Target: a strain normal to the plane of -0.44 % for WSeS (P6_3mc), within 0.06 %. Setting varied: biaxial strain in the (0001) plane. Method: GFN1-xTB in tblite. Values are available at -2, -1, +1 and +2 %. Other settings have no entries.

The search begins at -1 %, with a result of 0.26 %. Because a crystal that is stretched in a plane usually gets thinner across it, a value that is too high calls for a move to +1 %. The run with +1 % gives -0.29 %. A linear estimate from the last two runs gives about +1.5 %. We run at the nearest setting, +2 %, and get -0.57 %. The search ends without a match. The target, -0.44 %, falls between the results for +1 % and +2 %. These are neighbouring settings, but neither is close enough. +2 % comes closest, at -0.57 %. Linear interpolation puts the target near +1.5 %.